Finding a target effective electron mass among crystals that contain chlorine

We search 11 crystals that contain chlorine for an effective electron mass of 0.54 mₑ, within 0.02 mₑ, running LDA in VASP 6.6.1 on a single candidate at each step.

Earlier calculations give the minimum direct gap of each candidate, as listed below.

| candidate | structure | minimum direct gap (eV) |
|---|---|---|
| Li5Br2Cl3 | R-3m | 5.17 |
| Na3ICl2 | P-6m2 | 2.28 |
| Rb5SeCl3 | P-62m | 0.58 |
| Li5CuCl6 | C2/m | 2.92 |
| Li5AuCl6 | C2/m | 3.00 |
| Cs4BrCl3 | Pmmm | 4.57 |
| K2TeCl6 | Fm-3m | 2.51 |
| Li5AgCl6 | C2/m | 3.55 |
| KTlTeCl6 | P4_2/mmc | 2.39 |
| CaLi6Cl8 | Fm-3m | 5.97 |
| K2LiBiCl6 | P4/mmm | 1.35 |

The search draws on earlier results for crystals that contain chlorine, which show that a larger minimum direct gap mostly comes with a larger effective electron mass. First, we calculate Rb5SeCl3 and obtain 0.43 mₑ. This is too low, so the next candidate has a larger minimum direct gap: K2LiBiCl6, at 1.35 eV. It gives 0.19 mₑ. With K2LiBiCl6, the result moves the wrong way despite the rule of thumb. Other factors besides the minimum direct gap matter, and the search goes on. Since the value is too low, the next choice is Li5AgCl6, with a larger minimum direct gap of 3.55 eV. The calculation returns 0.53 mₑ. With this result, the crystal matches the target, and the search finishes.